Among 14 crystals that contain aluminium, which one has a minimum direct gap of 1.155 eV, to within 0.100 eV? Candidates are calculated one after the other with vdW-DF-cx in SIESTA 5.4.2. Values of the formation energy from earlier calculations are available for each candidate and are shown in the table below.

<table>
<tr><th>candidate</th><th>formation energy (eV/atom)</th></tr>
<tr><td>BaAlSiH (P3m1)</td><td>-0.585</td></tr>
<tr><td>LiNbAlSbO6 (Pm)</td><td>-2.492</td></tr>
<tr><td>AlGa2As2P (Cm)</td><td>-0.400</td></tr>
<tr><td>Al3SbAs2 (P3m1)</td><td>-0.345</td></tr>
<tr><td>La2AlInO6 (R-3)</td><td>-3.186</td></tr>
<tr><td>AlCuS2 (I-42d)</td><td>-0.919</td></tr>
<tr><td>AlCl3 (ReO3 type)</td><td>-1.578</td></tr>
<tr><td>Y2ScAlN4 (Cmmm)</td><td>-1.829</td></tr>
<tr><td>KNaAl2Te4 (I422)</td><td>-0.784</td></tr>
<tr><td>Al3CuP2Te2 (P-4m2)</td><td>-0.386</td></tr>
<tr><td>Al3CuP2Se2 (P-4m2)</td><td>-0.585</td></tr>
<tr><td>GaAl3N4 (P3m1)</td><td>-1.466</td></tr>
<tr><td>La2ScAlO6 (R-3)</td><td>-3.785</td></tr>
<tr><td>Sc2AlInN4 (P4/mmm)</td><td>-1.478</td></tr>
</table>

Previous calculations on crystals that contain aluminium show a tendency for the minimum direct gap to be smaller when the formation energy is higher. This tendency informs the choice of the next candidate.

The first calculation is carried out for Al3SbAs2 and yields a minimum direct gap of 0.728 eV.

The value lies below the target. The search therefore moves to KNaAl2Te4, whose formation energy of -0.784 eV/atom is lower, and obtains 1.528 eV.

The value lies above the target. The search therefore moves to AlGa2As2P, whose formation energy of -0.400 eV/atom is higher, and obtains 1.174 eV.

This crystal meets the criterion, and no further candidates need to be examined.